For AlP (zinc blende), we search for the share of Al replaced by Ga that gives a volume per atom of 21.34 Å³, within 0.02 Å³, using revPBE as implemented in GPAW. We compute this quantity only at 0, 25, 50, 75 and 100 %.

The first run, at 100 %, gives 21.68 Å³. Because the first run sits at an extreme setting and its value exceeds the target, every remaining candidate lies on one side. The next run uses 75 % and yields 21.57 Å³. From a linear estimate, the target lies at about 23 %. The nearest setting we can use is 25 %, and it yields 21.34 Å³. With this value inside the tolerance around the target of 21.34 Å³, the search concludes.